### Determination of the strain along [0001] under uniaxial stress at which HfWN2 (P-6m2) attains a specified density of states near the Fermi level

A value of the strain along [0001] under uniaxial stress is sought for which HfWN2 (P-6m2) has a density of states near the Fermi level of 0.358 states/eV per atom, within 0.004 states/eV per atom. The density of states near the Fermi level is calculated with PBEsol using PySCF. The crystal structures were relaxed beforehand with PBE. No settings other than -2.4, -1.6, -0.8 and 0 % are available for runs.

The first run, at -0.8 %, gives 0.329 states/eV per atom. Too low a value is obtained, and with one run alone the direction cannot be judged. A second run at -2.4 % gives 0.379 states/eV per atom.

On a straight line through the last two results the target lies near -1.73 %. This is approximated by -1.6 %, which gives 0.357 states/eV per atom. With this result inside the tolerance, the search is complete after three runs.